At what biaxial strain in the (0001) plane does the band gap of GaIn3O6 (R3) reach 1.61 eV, within 0.02 eV? Calculations with RPBE in SIESTA were used to find out. The geometries used here come from an earlier relaxation with PBEsol, not with the method that produced the tabulated values. Bear in mind that we can only look at -1.5, -0.75, 0, +0.75 and +1.5 %, since those are the settings for which runs can be done here.

Starting from 0 %, the first result is 1.54 eV. The result lies below the target. To learn which way to move, a second run was made at -0.75 %, and it gives 1.61 eV. The search is finished: the result lies within the tolerance, reached in two runs.